Calculations with r2SCAN in VASP are used to find the biaxial strain in the (001) plane at which the volume per atom of Ti3PdSi4 (Pm) comes to 14.714 Å³, allowing a deviation of 0.020 Å³. Calculations can be performed only at the following settings: -2, -1, 0, +1 and +2 %.

Starting at 0 %, one obtains 14.834 Å³. At this stage the result is too high. It is known that stretching a crystal usually gives it more volume, and the search therefore moves to -1 %, where the value is 14.774 Å³. A straight line through the last two runs reaches the target at about -2.0 %. The nearest available setting is -2 %, which gives 14.679 Å³. The search ends without a setting that satisfies the tolerance. The closest result, 14.679 Å³, belongs to -2 %. The target of 14.714 Å³ lies between the results for -2 % and -1 %, and a straight line between them meets it at about -1.6 %.